At which pressure does TaPtSnS6 (P3m1) reach a lattice parameter c of 16.0634 Å, within 0.0500 Å? We settle this with vdW-DF-cx calculations done in SIESTA 5.4.2. We can run the calculation at 0, 1, 2 and 3 GPa, but not at settings between these values.

Our first calculation was done at 2 GPa. It gives 16.1436 Å.

Our current value was too high. Physics helps here: pressure usually shortens the lattice parameters. That fixes the side of the next setting, 3 GPa, and the run there gave 15.9180 Å. The target of 16.0634 Å lies between the results for 2 GPa and 3 GPa, which are neighbouring settings, but neither result falls within the tolerance. The closest is 2 GPa, at 16.1436 Å. A straight line between the two results reaches the target at about 2.4 GPa.